**Finding a crystal of chosen ionisation energy among films with (110) faces**

The aim is to find, among 13 films with (110) faces, one with an ionisation energy of 7.251 eV, to within 0.090 eV. The ionisation energy is calculated with PBE in SIESTA 5.4.2, one candidate at a time. The band gap of each candidate, from earlier calculations, is listed below.

| candidate | crystal structure | film | band gap (eV) |
|---|---|---|---|
| ZnBeO2(110) | I-42d | 6.1 Å | 2.78 |
| Ta2O5(110) | Cmmm | 11.1 Å | 2.25 |
| ScBN2(110) | C2/m | 7.8 Å | 1.85 |
| SiSn(110) | zinc blende | 12.7 Å, H-capped | 0.91 |
| ZnSe2(110) | Pa-3 | 9.0 Å | 0.94 |
| HfTiO4(110) | I4_1/amd | 9.6 Å | 3.10 |
| SrCl2(110) | fluorite | 17.1 Å | 4.86 |
| SiGe(110) | zinc blende | 15.8 Å, H-capped | 0.99 |
| PbTe(110) | rock salt | 13.9 Å | 0.91 |
| BeSiN2(110) | I-42d | 10.1 Å | 2.30 |
| GaSb(110) | – | 13 Å, Sb at the surface | 0.47 |
| SrCaPBr(110) | P4/mmm | 9.2 Å | 0.75 |
| Na2Te(110) | – | 8 Å, Na at the surface | 1.99 |

Among films with (110) faces, a larger band gap has mostly gone with a higher ionisation energy in earlier results. The choice follows this.

The search starts with PbTe(110), which gives 4.743 eV. As the value is below the target, HfTiO4(110) is chosen next for its larger band gap of 3.10 eV. It yields 7.266 eV. That matches the target of 7.251 eV within the tolerance, so this is the crystal looked for, found after two runs.